Our goal is a crystal with a mean nearest-neighbour distance of 1.40 Å, within 0.03 Å, chosen from 12 crystals that contain oxygen. The calculations use SevenNet-l3i5 in SevenNet, and we run them for one candidate at a time. We already know the mean atomic mass of every candidate. It is shown in the table below.

| candidate | mean atomic mass (u) |
|---|---|
| AlHO2 (Pa-3) | 15 |
| HfTi2GeO8 (Pm) | 40 |
| La2ScTiO6 (P4/mmm) | 47 |
| LaBO3 (Pnma) | 40 |
| Pb2SO5 (C2/m) | 66 |
| Si3CO8 (P3m1) | 19 |
| Zr2NbO6 (I4/mmm) | 41 |
| HfVO4 (Cmmm) | 49 |
| SiO2 (P4_12_12) | 20 |
| BaTiAl2O6 (R32) | 34 |
| BaSrZrHfO6 (P4mm) | 59 |
| AlAuO2 (R-3m) | 64 |

Let us use what is already known about crystals that contain oxygen. For these crystals, earlier results show that a higher mean atomic mass mostly comes with a larger mean nearest-neighbour distance, and this helps us decide which candidate to try.

We begin the search with SiO2. The result is 1.62 Å. To bring the value down, a crystal with a lower mean atomic mass is needed. AlHO2, with a mean atomic mass of 15 u, gives 1.38 Å. We can stop here: this crystal meets the target of 1.40 Å.